The task is to identify, among 11 films with (11-20) faces that contain sulfur, one with an ionisation energy of 5.09 eV within 0.05 eV. Calculations with PBEsol in Quantum ESPRESSO are carried out for one candidate at a time. Earlier calculations give the following values of the mean nearest-neighbour distance for the candidates.

```
candidate          crystal structure                    film  mean nearest-neighbour distance (Å)
ZnS(11-20)                       R3m                   5.7 Å                                2.262
Hg3Te2S(11-20)                  P3m1                   6.7 Å                                2.643
CaPbS2(11-20)                   R-3m                   6.1 Å                                2.788
ZnPbS2(11-20)                    R3m                   7.8 Å                                2.387
Zn3Hg2SeS4(11-20)                R3m                   7.9 Å                                2.328
MgZn3HgS5(11-20)                 R3m                   7.8 Å                                2.306
Zn5Se2S3(11-20)                  R3m                   5.8 Å                                2.303
MgPbSeS(11-20)                   R3m                   8.0 Å                                2.546
ZnIn4P4S(11-20)                  R3m                   4.1 Å                                2.410
Na2BiSbS4(11-20)                   –  8 Å, Sb at the surface                                2.585
GaInS3(11-20)                    R3c                   9.5 Å                                2.322
```

For films with (11-20) faces that contain sulfur, a larger mean nearest-neighbour distance has mostly been accompanied by a lower ionisation energy in earlier results. This relation is used to direct the search.

The first candidate is MgZn3HgS5(11-20), whose ionisation energy comes out as 5.93 eV. The result lies above the target. Accordingly, MgPbSeS(11-20) was selected, whose mean nearest-neighbour distance of 2.546 Å is larger. Its calculation yielded 5.08 eV. This crystal is therefore the one sought, and the search is concluded after two runs.